Which of 13 crystals that contain sodium has a formation energy of -0.886 eV/atom, within 0.060 eV/atom? We calculate the formation energy for one candidate at a time, with PBE in Quantum ESPRESSO. Earlier work gives us the volume per atom for all candidates. The table collects them.

| candidate | volume per atom (Å³) |
|---|---|
| NaLiTi4O8 (F-43m) | 11.319 |
| NaNbWO6 (R3) | 13.239 |
| CsNaS (P4/nmm) | 31.105 |
| Na2V3Cl8 (R-3m) | 23.821 |
| Na2Li2TeSe3 (P3m1) | 24.322 |
| NaHf2CuSe5 (Cmcm) | 24.424 |
| K3NaTe2 (P-4m2) | 42.853 |
| Na2PtAs2 (Cmcm) | 22.965 |
| NaTi2BiO6 (P4/mmm) | 11.862 |
| NaS (P6_3/mmc) | 22.790 |
| KNaP2O6 (R3) | 11.467 |
| NaNO3 (R-3c) | 13.071 |
| NaGaO2 (Pna2_1) | 13.743 |

We draw on earlier results for crystals that contain sodium. In these, a larger volume per atom mostly means a higher formation energy. That steers the choice.

1. KNaP2O6 goes first. It gives -1.868 eV/atom.
2. Below the target. Next comes Na2Li2TeSe3, with a larger volume per atom of 24.322 Å³. It gives -0.798 eV/atom.
3. A straight line through the last two results puts the target at a volume per atom of about 23.265 Å³. Na2PtAs2 comes nearest among those left, with 22.965 Å³. It gives -0.427 eV/atom.
4. Here the guide does not hold. Na2PtAs2 moves away from the target, so the volume per atom is not the whole story. We go on. We need a lower value, so we move to a smaller volume per atom. NaGaO2 has 13.743 Å³ and gives -1.850 eV/atom.
5. The linear estimate gives a volume per atom of about 19.990 Å³. Of the crystals left, NaS lies nearest, at 22.790 Å³. We get -0.840 eV/atom.

This crystal meets the target. No further calculation is needed.